Calculations with LAK in VASP determine at which pressure the mean nearest-neighbour distance of KGeAsCl2 (P-6m2) reaches 2.643 Å within 0.005 Å. Runs exist for 0, 1.5, 3 and 4.5 GPa and for no other setting.

At 0 GPa, the first run yields 2.676 Å. As pressure usually brings the atoms closer together and the result so far is too high, the search moves to 1.5 GPa, giving 2.640 Å. The target of 2.643 Å is thus met within tolerance, after two runs.